## A search among crystals of space group P-3m1 for a prescribed volume per atom

Calculations with MACE-MPA-0 in MACE 0.3.16 are used to identify which of 12 crystals of space group P-3m1 has a volume per atom of 15.338 Å³, within 0.200 Å³. The candidates are treated one at a time.

The table below lists the candidates together with their mean atomic masses, which are already known.

```
candidate   mean atomic mass (u)
Fe2Si                         47
NiPd                          83
Ti4In2NO                      56
Sr3Zr2RuO9                    46
Nb3CS2                        59
Ti4In2SiO                     58
ZrNb2N3                       53
Sr3Zr2HfO9                    51
Fe5CoSe6                      68
Sr3Ta2NbO9                    57
LaYAu2O4                      86
TiNb2N3                       46
```

Within crystals of space group P-3m1, earlier results show a larger volume per atom mostly accompanying a higher mean atomic mass, which guides the selection. The search begins with Sr3Zr2RuO9, which gives 13.976 Å³. This is too low, so a crystal with a higher mean atomic mass is taken next: Nb3CS2, whose mean atomic mass is 59 u. It gives 14.383 Å³. A straight line through the last two results puts the target at a mean atomic mass of about 90 u. LaYAu2O4 comes nearest among those left, at 86 u. It gives 18.303 Å³. A straight line through the last two results puts the target at a mean atomic mass of about 66 u. Of the remaining candidates, Fe5CoSe6 comes nearest (68 u), and it gives 15.835 Å³. After four runs, no crystal satisfying the criterion has been found. The results obtained and the rule that directed the search indicate a mean atomic mass in the range from 59 u to 68 u for the wanted crystal. No candidate that has not yet been tried lies in this range. The nearest value recorded is 15.835 Å³, for Fe5CoSe6.